# Tuning the density of Ga4SeS3 (P3m1) by biaxial strain in the (0001) plane

Calculations with PBE+D3(BJ) in GPAW 26.7.0 determine the biaxial strain in the (0001) plane at which the density of Ga4SeS3 (P3m1) comes to 4.109 g/cm³, within 0.004 g/cm³. Runs are available only at 0, +0.5, +1 and +1.5 %.

A first calculation at 0 % yields 4.197 g/cm³. So far the value was too high. The next setting, +1 %, lies on the side indicated by the fact that stretching a crystal usually lowers its density. Its result was 4.138 g/cm³. By a straight line through the two latest values, the target lies at about +1.49 %. At +1.5 %, the nearest setting, the result is 4.110 g/cm³. This lies within the tolerance of the target, so the search ends.